### Tuning the shear modulus of InN (zinc blende) by share of In replaced by Al

For InN (zinc blende), the share of In replaced by Al is sought that gives a shear modulus of 63 GPa to within 3 GPa. Each setting is evaluated with PBE in VASP. Because the runs were restricted to 25, 50, 75 and 100 %, intermediate settings are not considered here.

At 100 %, the initial calculation yields 121 GPa. Because the opening run at the extreme end of the range already produced a value above the target, the search could move in one direction only. At 50 % the result was 79 GPa.

From a straight line through the latest two points, the target is expected at about 31 %. The next run therefore uses 25 %, the closest available setting, and yields 65 GPa. That value is acceptable, and the search is complete.